**The density of Sc2GaPt8Sb (R3m) as a function of the pressure**

We seek the pressure at which Sc2GaPt8Sb (R3m) has a density of 14.7 g/cm³. A deviation of 0.1 g/cm³ is accepted. The density is calculated with PBEsol, using VASP 6.6.1. Only the settings 0, 3, 6 and 12 GPa can be computed. Values between them are not available.

At 6 GPa, the starting point, the value is 15.2 g/cm³. So far the result is too high. It is known that pressure raises the density. The search therefore moves to 3 GPa. The value there is 14.9 g/cm³. A straight line through the two latest results suggests about 1.0 GPa. Since 0 GPa is the nearest setting, we run there. It gives 14.7 g/cm³. This lies within the tolerance of the target, so the search ends.

All runs are collected in the following table. They appear in the order of calculation.

```
pressure (GPa),density (g/cm³)
6,15.2
3,14.9
0,14.7
```